Calculations with SevenNet-0, run in SevenNet, are used here to find which of 13 crystals of four elements has a maximum zone-centre phonon frequency without LO shift of 835.1 cm⁻¹, within a tolerance of 20.0 cm⁻¹, testing one candidate at a time. The starting point is the mean nearest-neighbour distance of each candidate, which earlier calculations have already supplied:

<table>
<tr><th>candidate</th><th>structure</th><th>mean nearest-neighbour distance (Å)</th></tr>
<tr><td>TaAl5CuMo</td><td>P4/mmm</td><td>2.7150</td></tr>
<tr><td>Ni2CuAg3Sn2</td><td>P-4m2</td><td>2.7532</td></tr>
<tr><td>Sr2NbSbO6</td><td>P4/mmm</td><td>2.2210</td></tr>
<tr><td>Ni2PdRuSi4</td><td>Pm</td><td>2.3809</td></tr>
<tr><td>BaMnSbP</td><td>I4/mmm</td><td>2.7939</td></tr>
<tr><td>Ca2ZrRuO6</td><td>P4/mmm</td><td>2.1550</td></tr>
<tr><td>BaZrTi2O7</td><td>Imma</td><td>2.0370</td></tr>
<tr><td>CsNaTa2O6</td><td>Amm2</td><td>2.0974</td></tr>
<tr><td>LuTiAl2O6</td><td>P4/mmm</td><td>1.9672</td></tr>
<tr><td>K2NiAgF6</td><td>Fm-3m</td><td>2.2125</td></tr>
<tr><td>Mg2ScTaO6</td><td>Pmm2</td><td>1.9202</td></tr>
<tr><td>TiWSi2Ge2</td><td>F222</td><td>2.5905</td></tr>
<tr><td>K3TaNb2O9</td><td>P4/mmm</td><td>2.1892</td></tr>
</table>

The choice of candidates is guided by what earlier results show for crystals of four elements: a larger mean nearest-neighbour distance usually comes with a lower maximum zone-centre phonon frequency without LO shift.

We start with LuTiAl2O6. Its maximum zone-centre phonon frequency without LO shift is 913.7 cm⁻¹. Too high, so we move to a larger mean nearest-neighbour distance. The choice is BaZrTi2O7, whose mean nearest-neighbour distance is 2.0370 Å, and its result is 883.2 cm⁻¹. Following a straight line through the latest pair of results gives a mean nearest-neighbour distance of about 2.1471 Å. At 2.1550 Å, Ca2ZrRuO6 is the closest candidate left, and it gives 740.8 cm⁻¹. A linear estimate from the two latest results suggests a mean nearest-neighbour distance of roughly 2.0769 Å. Among those not yet tried, CsNaTa2O6 is nearest, with 2.0974 Å. Its result is 817.1 cm⁻¹. This is close enough to the target of 835.1 cm⁻¹, so this crystal is the one the search was looking for, found after four runs.